Sought: the share of Se replaced by Te at which the density of WMoSe3S (Pmn2_1) reaches 8.460 g/cm³, within 0.030 g/cm³. This is answered by calculations with PBE+D3(BJ) in GPAW. The available settings are limited to 0, 33.3, 66.7, 83.3 and 100 %.

A first run at 0 % gives 7.926 g/cm³.

The result from the first run, made at one end of the settings, is too low. The search is thus confined to one side, and 66.7 % follows. The value obtained is 8.385 g/cm³.

A straight line through the last two runs reaches the target at about 78 %. The nearest available setting, 83.3 %, gives 8.460 g/cm³.

The target is reached within the tolerance, and the search is stopped.